We searched among 15 crystals that contain zirconium for one with a Young's modulus of 434 GPa, within 10 GPa, calculating the Young's modulus with PET-OMat-S in UPET 0.3.1 for one candidate at a time.

The candidates and their volume per atom, taken from earlier calculations, are summarised in the following table.

```
candidate,volume per atom (Å³)
ZrTi2WC4 (R-3m),10.918
Ba2ZrTe4 (I4/mmm),39.500
BaZrP2O8 (P-3m1),15.638
ZrHfSiGeS2 (P-4m2),17.292
CaZrNi4Ge4 (C2/m),15.717
ZrC (rock salt),13.057
ZrTiCr2Fe2 (Amm2),13.677
ZrHf5N6 (P2/m),11.734
Zr2HfN3 (Immm),11.978
ZrPdSi2 (Pmc2_1),16.483
Zr3CoNi4Si4 (Pm),14.085
ZrHf3N4 (Imm2),11.830
ZrNb2Ga9 (C2/m),16.588
ZrTaSiGe (Pmn2_1),17.804
Zr2Hf2NbN5 (I4/mmm),11.735
```

For crystals that contain zirconium, a larger volume per atom has mostly been found alongside a lower Young's modulus in earlier results, which informed the order in which candidates were examined.

The initial calculation, for BaZrP2O8, gives 92 GPa. As the value lies below the target, the search continued with ZrTi2WC4, which has a smaller volume per atom of 10.918 Å³ and gives 437 GPa. This crystal is therefore the one sought, and the search ended after two runs.